Which of the crystals of space group I4_1/amd that contain oxygen comes closest to a target formation energy?

Calculations with LDA in VASP, one candidate at a time, are used to find which of 12 crystals of space group I4_1/amd that contain oxygen has a formation energy of -4.0057 eV/atom, within 0.0800 eV/atom.

From earlier calculations we already know the volume per atom of every candidate. These values are collected in the following table.

| candidate | volume per atom (Å³) |
|---|---|
| SnO2 | 13.468 |
| ThO2 | 19.176 |
| ThGeO4 | 14.011 |
| ZrSiO4 | 10.714 |
| NbO2 | 11.403 |
| HfSiO4 | 10.479 |
| MgCuO2 | 9.057 |
| TiO2 | 11.076 |
| TaO2 | 11.436 |
| ZnCu2O4 | 10.397 |
| CeO2 | 17.349 |
| HfO2 | 13.495 |

Earlier calculations on crystals of space group I4_1/amd that contain oxygen show that the formation energy mostly decreases as the volume per atom increases. This rule, which we apply only to crystals of space group I4_1/amd that contain oxygen, guides the choice. Our first choice is CeO2, which gives -3.5791 eV/atom. This is too high, so we turn to a crystal with a larger volume per atom: ThO2, with 19.176 Å³. It gives -4.0165 eV/atom. Since this crystal meets the target, the search is finished after two runs.